Selecting by band gap among crystals that contain sulfur

I sought, among 9 crystals that contain sulfur, a crystal with a band gap of 0.27 eV within 0.06 eV. The band gap was computed with WC in Quantum ESPRESSO, one candidate at a time. I did not relax the structures with the method used for the properties but beforehand, with PBEsol.

The candidates and their known mean atomic masses are as follows.

| candidate | structure | mean atomic mass (u) |
|---|---|---|
| Mg3ZnSeS3 | Amm2 | 39.18 |
| HgPtS2 | P3m1 | 114.95 |
| Sc3BiS2O4 | Amm2 | 47.20 |
| Hg3Pb3TeSe2S3 | P31m | 133.76 |
| ZnPb2SeS2 | P-3m1 | 103.81 |
| RbScS2 | R-3m | 48.64 |
| ZrS2 | Pca2_1 | 51.78 |
| TiPbSO2 | P4mm | 63.83 |
| Cd3Hg3TeS5 | P3m1 | 102.24 |

For crystals that contain sulfur, previous results indicate that the band gap is mostly smaller when the mean atomic mass is higher. This tells me which candidate to take next.

I began with HgPtS2, for which the band gap comes out as 0.65 eV. As the value is too high, I went on to Hg3Pb3TeSe2S3, whose mean atomic mass of 133.76 u is higher. The calculation gives 0.31 eV. This is the crystal I was looking for, so the search ends here, after two runs.